In this example we want to find the pressure at which the volume per atom of AlAuTeSe (Pmm2) comes to 24.866 Å³, within 0.200 Å³. We answer this with calculations using r2SCAN+D3(BJ) in VASP. Only 0, 2, 4, 6 and 8 GPa are available as settings for the runs, and any answer must be chosen from among them.

To get started, we calculate at 8 GPa and obtain 21.145 Å³. Since the result so far is too low and since pressure lowers the volume per atom, the sensible next step is 4 GPa. Running it gives 22.447 Å³. The value moved toward the target without reaching it, so we take a further step to 0 GPa. The result is 24.802 Å³. With 24.802 Å³ at 0 GPa, we have reached the target of 24.866 Å³. The search took three runs.